This search concerns Pt (fcc): which share of Pt replaced by Pd gives a lattice parameter a of 3.892 Å, within 0.002 Å? Each run is a PBEsol calculation in VASP. The settings available for the runs are 0, 37.5, 50, 75 and 100 %, and no others.

Run one is at 0 %. It gives 3.916 Å. The value from the first run, made at the extreme setting, is too high. With only one direction left, we take 50 % next. The result is 3.891 Å. The value lies within the tolerance of the target, so no further runs are needed. The runs, interpolated, would give exactly 3.892 Å at about 48.0 %.